The question addressed here is which thickness of a film with (010) faces yields a work function of 4.2 eV for HfTiSi2 (P2_1/m), within 0.1 eV. It is answered by r2SCAN calculations in GPAW 26.7.0. All calculations were performed on structures previously relaxed with PBE. Runs can be carried out at 3.7, 5.6, 7.4 and 9.3 Å and at no other settings.

The first calculation, at 5.6 Å, gives 4.0 eV. The result falls short of the target. The direction of change cannot be inferred from one run alone, so a second run is made at 9.3 Å. It gives 3.7 eV. As the previous change increased the deviation from the target, the next run is carried out at 3.7 Å on the opposite side and gives 4.2 eV. Since the deviation from 4.2 eV is within the tolerance, this setting was accepted and the search was terminated after three runs.